At what strain along [010] under uniaxial stress does the volume per atom of BiSbO4 (Cmmm) reach 14.52 Å³, within 0.01 Å³? We answer this with TPSS calculations in VASP. Only 0, +0.8, +1.6 and +2.4 % can be used as settings for the runs.

The first run, at +0.8 %, gives 14.62 Å³.

At this stage the value is too high. Given that stretching a crystal usually gives it more volume, the next setting is 0 %, at 14.52 Å³.

That is within the tolerance of the target, so the search stops here.